Which of these 14 crystals of space group P-6m2 has a density of 4.19 g/cm³, to within 0.20 g/cm³? To find out, we calculate the density for one candidate at a time, using rev-vdW-DF2 in VASP.

To guide the search, we can use the mean atomic mass, which is known for all candidates. Here it is:

```json
[
  {"candidate": "WAsBr", "mean atomic mass (u)": 112.89},
  {"candidate": "SrSiN2", "mean atomic mass (u)": 35.93},
  {"candidate": "Ga2InBN4", "mean atomic mass (u)": 40.14},
  {"candidate": "Ag4NCl", "mean atomic mass (u)": 80.16},
  {"candidate": "ReMoTe2Se2", "mean atomic mass (u)": 115.88},
  {"candidate": "Ga2BiCl", "mean atomic mass (u)": 95.97},
  {"candidate": "Ga2SeS", "mean atomic mass (u)": 62.62},
  {"candidate": "In4Se3S", "mean atomic mass (u)": 91.03},
  {"candidate": "WMo3Te6Se2", "mean atomic mass (u)": 116.27},
  {"candidate": "VWP2Cl2", "mean atomic mass (u)": 61.27},
  {"candidate": "HfMoPb2S4", "mean atomic mass (u)": 102.14},
  {"candidate": "MoPF", "mean atomic mass (u)": 48.64},
  {"candidate": "GePb2C", "mean atomic mass (u)": 124.76},
  {"candidate": "TiMoSe4", "mean atomic mass (u)": 76.62}
]
```

Earlier calculations on crystals of space group P-6m2 show a trend that guides our choice: crystals of this kind with a higher mean atomic mass mostly have a higher density.

Our first choice is GePb2C, and the calculation gives 7.90 g/cm³. To bring the value down, a crystal with a lower mean atomic mass is needed. Ga2SeS, with a mean atomic mass of 62.62 u, gives 4.45 g/cm³. If we draw a straight line through the last two results, it reaches the target at a mean atomic mass of roughly 57.94 u. The closest remaining candidate is VWP2Cl2 (61.27 u), which gives 6.10 g/cm³. Here the rule of thumb fails: VWP2Cl2 takes us away from the target. The mean atomic mass is a useful guide, but not the only thing that counts. We go on to the next step. To bring the value down, a crystal with a lower mean atomic mass is needed. SrSiN2, with a mean atomic mass of 35.93 u, gives 2.84 g/cm³. A linear estimate from the last two results suggests a mean atomic mass of about 46.42 u. Among the crystals still left, MoPF is nearest, at 48.64 u. Its result is 5.42 g/cm³. A straight line through the last two results puts the target at a mean atomic mass of about 42.58 u. Of the candidates left, Ga2InBN4 comes nearest, with 40.14 u, and it gives 4.30 g/cm³. This falls within the tolerance, so the search is complete after six runs, and this crystal is our answer.